This entry searches 16 crystals of three elements for a density of 8.440 g/cm³ within 0.300 g/cm³. Each candidate is calculated in turn with PET-OMat-S in UPET 0.3.1. Candidates listed with their known mean atomic mass:

| candidate | mean atomic mass (u) |
|---|---|
| BaSrF4 (Pmn2_1) | 50 |
| MgMnF6 (Fm-3m) | 24 |
| Al5As4P (Imm2) | 47 |
| Hf2GaRh (Pmmm) | 132 |
| Nb6SiPb (Pm-3) | 99 |
| ZnSnO2 (P-4m2) | 54 |
| Na2AgN (P4/mmm) | 42 |
| TiNi4Mo (C2/m) | 63 |
| Ti2Al6Mo (C222) | 39 |
| CeB3C3 (R3m) | 30 |
| Zn5HgS6 (Pm) | 60 |
| HfAlNi (P-62m) | 88 |
| GaIn3N4 (Cm) | 59 |
| In4Sb3P (Pmm2) | 107 |
| SrMnP2 (P4/nmm) | 51 |
| LaAuSb2 (P4/nmm) | 145 |

Among crystals of three elements, a higher mean atomic mass has mostly gone with a higher density in earlier results. The choice of the next candidate relies on this, within crystals of three elements only.

1. First candidate: BaSrF4, giving 4.810 g/cm³.
2. The result falls short of the target. Next is Nb6SiPb, whose mean atomic mass is higher at 99 u, and it gives 9.045 g/cm³.
3. A straight line through the last two results puts the target at a mean atomic mass of about 92 u. HfAlNi comes nearest among those left (88 u) and gives 9.362 g/cm³.
4. HfAlNi goes against the expected trend and lands further from the target. The mean atomic mass alone does not decide, and the search goes on. The next candidate, TiNi4Mo, has a lower mean atomic mass of 63 u and gives 8.532 g/cm³.

With this result the crystal meets the target of 8.440 g/cm³, after four runs in all.